Using UPET 0.3.1 at the PET-OMat-S level, we search for the pressure that brings the lattice parameter c of Al3InN4 (P3m1) to 10.389 Å within 0.007 Å. The accessible settings are limited to 0, 2, 4, 6 and 8 GPa.

The first run, at 0 GPa, gives 10.537 Å. Physical reasoning sets the next step: pressure usually shortens the lattice parameters. As the value is too high, the search continues at 4 GPa and obtains 10.461 Å. A straight line through the last two runs reaches the target near 7.8 GPa. The nearest available setting, 8 GPa, gives 10.392 Å. Agreement with the target of 10.389 Å is within the tolerance, which concludes the search after three runs.